We search for the share of Al replaced by Ge that brings the lattice parameter c of TaNbAl6 (C2/m) to 7.5456 Å, with a tolerance of 0.0010 Å. Each run uses MACE-MPA-0 in MACE 0.3.16. Only the settings 0, 2.78, 5.56 and 8.33 % are available for runs.

At 8.33 %, the first calculation yields 7.5346 Å. The first result, taken at an end of the range, was too low. This leaves only one direction open. Running with 5.56 % gives 7.5459 Å. The run at 5.56 % gives 7.5459 Å and meets the target. In total the search needed two runs.